The aim is to determine at which biaxial strain in the (001) plane the in-plane stress of PbBr2 (Cmce) reaches 0.250 GPa, within 0.030 GPa. This is addressed with calculations at the rev-vdW-DF2 level in VASP. Calculations are available only at -1, -0.5, +0.5 and +1 %.

Initially, a run is made at +0.5 %. It returns 0.122 GPa. So far the result is too low. It is known that more stretching needs more tensile stress. The search therefore moves to +1 %, and the result there is 0.257 GPa. With this result inside the tolerance, the search is complete after two runs.